## Tuning the Fermi velocity of TiMo (Cmmm) by strain along [001] under uniaxial stress

The Fermi velocity of TiMo (Cmmm) is to reach 4.78 ×10⁵ m/s, within 0.03 ×10⁵ m/s, by choice of the strain along [001] under uniaxial stress. Runs use LDA in VASP. The settings open to calculation are 0, +1, +2 and +3 %, and no others.

Starting at 0 % gives 4.86 ×10⁵ m/s. The result of the first run, made at an end of the range, is too high. Only settings on one side are left, and +1 % comes next, giving 4.73 ×10⁵ m/s. Between the neighbouring settings 0 % and +1 % the result passes 4.78 ×10⁵ m/s without either coming within the tolerance. The nearest result is 4.73 ×10⁵ m/s, for +1 %. A straight line between the two gives the target at about +0.6 %.